The aim is to find the pressure that gives Bi4Te4SeS (C2/m) a lattice parameter a of 19.0673 Å, to within 0.0700 Å. Runs with PET-MAD-S 1.6+D3(BJ) in UPET settle the question. Runs are available only at the following settings: 0, 2, 4, 6 and 8 GPa.

The search starts at 0 GPa, which gives 20.3228 Å. At this point the value is too high. We know that pressure usually shortens the lattice parameters. Following that, the next choice is 2 GPa, and the result is 19.7759 Å.

The last two runs, joined by a straight line, give an estimate of about 4.6 GPa. The next run therefore goes to 4 GPa, the nearest available setting, giving 19.3807 Å. A linear estimate based on the last two runs suggests 5.6 GPa. Since 6 GPa is the nearest setting available, that is where the next run goes. It gives 19.1029 Å. That is within the tolerance, so the search ends here.